Finding the biaxial strain in the (001) plane at which ZrTiO4 (Pmn2_1) reaches a set band gap

Aim of these runs: find the biaxial strain in the (001) plane at which the band gap of ZrTiO4 (Pmn2_1) comes to 3.24 eV within 0.01 eV. Method: PBEsol, program: VASP. The settings available to me are -2, -1, 0, +1 and +2 %, and no others.

At +2 % the first run gives 3.20 eV. My first run was at one end of the range of settings, and its value came out too low. That leaves only settings on one side, so I ran +1 % next. It gives 3.26 eV. Between +1 % and +2 % there is no further setting to try. Their results bracket 3.24 eV, but neither falls within the tolerance. I note +1 % as the closest, with 3.26 eV, and a linear estimate of about +1.3 % for where 3.24 eV would be reached.